Among 12 films that contain arsenic, the one with an ionisation energy of 5.35 eV, within 0.03 eV, is sought. Candidates are calculated one after another with PBE, using CP2K. These calculations used structures relaxed in advance with PBEsol. The candidates and their band gaps, taken from earlier calculations, are as follows.

| candidate | crystal structure | film | band gap (eV) |
|---|---|---|---|
| Sc5Al5In10As4N16(010) | – | 8 Å, As at the surface | 1.1 |
| In3AsPN(11-20) | P3m1 | 8.0 Å | 0.7 |
| AlGa3As2P2(010) | Cm | 3.9 Å | 1.8 |
| GaIn4As4P(010) | Imm2 | 6.3 Å | 0.2 |
| Ga3As2P(100) | Imm2 | 3.9 Å | 1.7 |
| AlGa4As5(100) | I-4 | 13.5 Å | 1.0 |
| Al2GaAs2P(100) | Imm2 | 9.9 Å | 0.8 |
| Al2In3SbAs4(010) | Cm | 6.4 Å | 0.3 |
| Al4GaAs5(100) | I-4 | 18.0 Å | 0.7 |
| AlAuAsBr(010) | Cc | 13.7 Å | 1.8 |
| Al3In2AsP4(100) | Imm2 | 8.0 Å | 1.4 |
| AlGaInAs3(010) | Imm2 | 6.2 Å | 0.2 |

In selecting candidates, use was made of the observation that films that contain arsenic with a larger band gap mostly have a higher ionisation energy, according to earlier results. Starting with In3AsPN(11-20), the calculated value is 5.16 eV. The result lies below the target, so AlGa4As5(100), whose band gap is larger at 1.0 eV, is calculated next. It yields 4.51 eV. AlGa4As5(100) does not follow the rule of thumb, as its result lies further from the target. Factors other than the band gap thus contribute. The search proceeds. Since the result is too low, AlAuAsBr(010) is chosen next for its larger band gap of 1.8 eV. Its calculated value is 5.33 eV. Its value lies within the tolerance, and it is thus the crystal sought.